The question was what pressure brings the lattice parameter a of NiCu5Sn2 (Amm2) to 4.201 Å, give or take 0.003 Å. I searched for the answer with PBEsol in VASP. Of all the settings, only 0, 2.5, 5, 7.5 and 10 GPa are open to me for runs.

I started at 0 GPa and got 4.251 Å. The last result was too high, and since pressure usually shortens the lattice parameters, 2.5 GPa was the sensible next setting. That run gave 4.234 Å. A linear estimate from the two latest runs gives about 7.4 GPa. The nearest available setting is 7.5 GPa, and there the result was 4.202 Å. This is close enough to 4.201 Å, and the search ended with that run.